### A search among crystals that contain indium for a chosen minimum direct gap

Among 11 crystals that contain indium, I looked for one with a minimum direct gap of 1.525 eV, within 0.070 eV, calculating the minimum direct gap with HSE06+D3(BJ) in VASP for one candidate at a time. Before these calculations, the structures were relaxed with PBE.

For all candidates the mean atomic mass was already available, as follows:

```
candidate	structure	mean atomic mass (u)
AlInO3	P6_3/mmc	37.96
GaIn2P3	I-4m2	65.38
AlInS3	R3c	47.60
AlInSbAs	Pmm2	84.62
AlIn3As3P	Pm	78.40
AlIn2As3	P3m1	80.23
InP	zinc blende	72.90
AlIn3As4	Pmm2	83.89
Ga2InAs3	P6_3mc	79.84
AlIn5As4P2	Cm	80.23
NaInTe2	I4/mcm	98.25
```

To choose the next candidate, I relied on earlier results for crystals that contain indium: those with a higher mean atomic mass mostly show a smaller minimum direct gap.

I began with AlInSbAs, whose minimum direct gap came out as 0.665 eV.

Since this falls short of the target, I turned to a crystal with a lower mean atomic mass, namely InP (72.90 u), and obtained 1.222 eV.

From a linear estimate through the last two results, a mean atomic mass of about 66.52 u would be needed. The nearest candidate left was GaIn2P3, at 65.38 u, giving 1.483 eV.

That result identifies the crystal I was looking for, and no further candidates were examined.